# Biaxial strain in the (001) plane required for a target minimum direct gap of Si5GeN8 (Pm)

Calculations with PBE+D3(BJ) in SIESTA 5.4.2 determine the biaxial strain in the (001) plane at which the minimum direct gap of Si5GeN8 (Pm) comes to 3.928 eV, within 0.050 eV. Before these calculations, each structure was relaxed with PBEsol. Settings other than -1.5, 0, +1.5 and +3 % are not available.

The search begins at 0 %, giving 4.239 eV.

The result exceeds the target, and one run cannot show the way, so a run at +3 % follows. It yields 3.773 eV.

A linear estimate from the last two runs puts the target near +2.0 %. The closest setting available is +1.5 %, which gives 4.028 eV.

The search ends without a match. Settings +1.5 % and +3 % are neighbours whose results bracket 3.928 eV, yet both fall outside the tolerance. Closest is +1.5 %, at 4.028 eV, and a straight line between the two results meets the target near +2.1 %.